## Locating the pressure that yields a desired lattice parameter c for CdHgSeS (R3m)

The aim is a lattice parameter c of 20.663 Å (tolerance 0.020 Å) for CdHgSeS (R3m), to be reached by varying the pressure. Calculations use PET-MAD-S 1.6 in UPET 0.3.1. No setting other than 0, 1, 2 and 4 GPa can be sampled.

At 0 GPa, the initial calculation yields 20.912 Å. 1 GPa is chosen next because the value is too high and pressure usually shortens the lattice parameters. This run gives 20.790 Å. The last two results, joined by a straight line, meet the target at roughly 2.0 GPa. At 2 GPa, the nearest setting, the calculation yields 20.677 Å. This value falls inside the tolerance, which concludes the search.